Target: a mean nearest-neighbour distance of 2.7029 Å for BaCaMg4P4 (P2/m), within 0.0010 Å, to be reached by adjusting the biaxial strain in the (100) plane. Runs use r2SCAN in VASP. We can run at 0, +1, +2 and +3 %, nothing in between.

The first run, at 0 %, gives 2.6844 Å.

Next run: +1 %, chosen because the value is too low and stretching a crystal usually moves its atoms apart. It gives 2.6963 Å.

A linear estimate from the last two runs points to about +1.6 %. The closest available setting, +2 %, gives 2.7031 Å.

Target reached within the tolerance after three runs, so no further runs are needed.